This entry searches for the biaxial strain in the (111) plane at which the volume per atom of BP (zinc blende) is 11.441 Å³, allowing 0.060 Å³. PBEsol calculations in VASP supply the values. Runs are possible only at the following settings: -4.5, -3, -1.5 and 0 %.

I start at 0 %, which gives 11.551 Å³.
The value so far is too high. Since stretching a crystal usually gives it more volume, the next run moves to −3 %, which gives 10.942 Å³.
With the target between the runs at −3 % and 0 %, the next one is at −1.5 %, giving 11.244 Å³.
The available settings do not allow a result within the tolerance of the target. The two neighbours −1.5 % and 0 % bracket the target of 11.441 Å³, but both miss it. The better of them is 0 %, with 11.551 Å³. Drawing a straight line between their results, the target is reached at about −0.5 %.